This search looks for the pressure that gives ZnCO3 (R-3c) a minimum direct gap of 4.746 eV, within 0.010 eV. Each run is a calculation with PBE in CP2K. The calculations could be run only at 0, 5, 10, 15 and 20 GPa.

We start at 20 GPa. The result is 4.781 eV. Starting at one end of the range gave a value above the target. The search can now only go in one direction. It continues with 15 GPa. The result there is 4.775 eV. The value moved toward the target but did not reach it. The next run, at 10 GPa, goes further. It gives 4.750 eV. That counts as a match for 4.746 eV. The search stops after three runs.